This section seeks the biaxial strain in the (001) plane that brings the band gap of Al2GaN3 (Cmc2_1) to 3.40 eV within 0.01 eV, using a series of PBEsol calculations in the unnamed plane-wave code. The set of settings at which calculations were possible is limited to -2.4, -1.6, -0.8 and 0 %.

The first calculation, at -1.6 %, gives 3.38 eV. This value is too low. Since a single run does not indicate in which direction to proceed, a second calculation is made at 0 %, which yields 3.29 eV.

As the last step led away from the target, the next setting, -2.4 %, is chosen on the other side. It gives 3.40 eV. The search is thus complete after three runs: -2.4 % gives 3.40 eV, which is within the tolerance.